The question here is which strain along [001] under uniaxial stress gives ZrHfO4 (I4_1/a) a mean nearest-neighbour distance of 2.069 Å, within 0.001 Å. We calculate the mean nearest-neighbour distance with PBE, using Quantum ESPRESSO. Our runs are limited to the settings -0.8, 0, +0.8 and +1.6 %.

At 0 %, our first run yields 2.074 Å. We are above the target but cannot yet tell which way to go, so we run at -0.8 % as well. This gives 2.077 Å. A straight line through the last two runs reaches the target at about +1.33 %. The nearest available setting is +1.6 %, which gives 2.069 Å. Since the value is within the tolerance, the search ends.